We look among 11 crystals of space group R3c for one with a formation energy of −1.32 eV/atom, within 0.10 eV/atom. The formation energy is calculated for one candidate at a time, with r2SCAN in VASP 6.6.1. Known values of volume per atom from earlier calculations:

\begin{tabular}{lr}
\hline
candidate & volume per atom (Å³) \\
\hline
Cu3PS3 & 17.40 \\
MgHfO3 & 11.24 \\
ZrNiO3 & 11.27 \\
Ag3PS3 & 21.14 \\
NaBiO3 & 13.22 \\
AlFeO3 & 9.26 \\
Ag3BiS3 & 22.78 \\
Ag3SbO4 & 15.41 \\
Au3PS3 & 21.67 \\
VInO3 & 11.34 \\
K3SbSe4 & 32.72 \\
\hline
\end{tabular}

The choice follows a trend from earlier results for crystals of space group R3c: where the volume per atom is larger, the formation energy is mostly higher. First, Ag3BiS3: the formation energy is −0.22 eV/atom. Since the value is too high, we try Ag3SbO4. Its volume per atom of 15.41 Å³ is smaller. The result is −0.68 eV/atom. Too high, so a crystal with a smaller volume per atom is tried: ZrNiO3, at 11.27 Å³, which gives −2.69 eV/atom. A straight line gives about 14.09 Å³ for the volume per atom. Among the remaining crystals, NaBiO3 (13.22 Å³) is nearest. The result is −1.27 eV/atom. The result is close enough to −1.32 eV/atom, so this is the crystal looked for.